The aim was to find which of 9 crystals of space group R-3m that contain gold had a transverse speed of sound of 0.82 km/s, within 0.04 km/s. The transverse speed of sound was calculated for one candidate at a time with PET-OMat-S in UPET 0.3.1.

The table below gives the known mean atomic mass of every candidate.

| candidate | mean atomic mass (u) |
|---|---|
| Cu6Au | 82.61 |
| AlFeAu2O4 | 67.60 |
| AuPO2 | 64.99 |
| Zr2FeAu3 | 138.20 |
| AuIrSe2 | 136.78 |
| AlGaAu2O4 | 69.33 |
| GaAuO2 | 74.67 |
| AgAu4 | 179.15 |
| AlInAu2O4 | 74.97 |

Among crystals of space group R-3m that contain gold, a higher mean atomic mass had mostly gone with a lower transverse speed of sound in earlier results. The search used this as a guide, within crystals of space group R-3m that contain gold only.

For AlFeAu2O4, the first candidate, the result was 2.82 km/s.

Above target, so the search moved to a higher mean atomic mass: AgAu4 (179.15 u) gave 0.80 km/s.

This crystal met the target, so the search stopped here.